Among 9 crystals that contain oxygen, we search for one with a band gap of 3.11 eV within 0.20 eV, calculating each candidate separately with PBEsol+D3 in GPAW. The calculations used crystal structures that had been relaxed beforehand with PBE. The following table gives the known mean atomic mass of each candidate.

| candidate | structure | mean atomic mass (u) |
|---|---|---|
| ZnO | P4_2/mnm | 40.69 |
| SiO2 | P3_221 | 20.03 |
| KBiO2 | R-3m | 70.02 |
| LiBiO3 | R-3c | 52.78 |
| LiAlO2 | P4_12_12 | 16.48 |
| CuSbSO | R3m | 58.34 |
| GeSnO4 | Pmn2_1 | 42.56 |
| GaInO3 | R-3 | 46.51 |
| Si2GeO6 | C222 | 24.98 |

For crystals that contain oxygen, earlier results show that a higher mean atomic mass mostly goes with a smaller band gap, and the choice of candidates followed this trend.

CuSbSO is calculated first, with a result of 0.53 eV.

Because this is too low, we move to a lower mean atomic mass and calculate ZnO, whose mean atomic mass is 40.69 u. This gives 0.64 eV.

The value lies below the target. The next candidate, SiO2, has a lower mean atomic mass of 20.03 u and gives 5.61 eV.

A straight line through the last two results puts the target at a mean atomic mass of about 30.42 u. Of the remaining candidates, Si2GeO6 comes nearest (24.98 u), and it gives 4.45 eV.

The search ends here without a match. After four runs, the results and the search rule place the mean atomic mass of the wanted crystal between 24.98 u and 40.69 u, but no remaining candidate falls in that interval. Si2GeO6 came closest at 4.45 eV.